ScTaSi2O8 (I-4m2): which biaxial strain in the (110) plane gave the band gap we were after

What we set out to find was the biaxial strain in the (110) plane that brought the band gap of ScTaSi2O8 (I-4m2) to 5.079 eV within 0.005 eV, using r2SCANh calculations in VASP. We did not relax the structures in these runs. That had been done beforehand with PBEsol. Only the settings -0.75, 0, +0.75 and +1.5 % are admissible for the calculations.

We opened with a run at -0.75 %. It returned 5.094 eV.

That first run, at the outermost setting, gave a value that was too high. Nothing lay past it, so we went the other way to 0 %, and the result was 5.082 eV. This result was close enough to the target of 5.079 eV, and the search ended after two runs.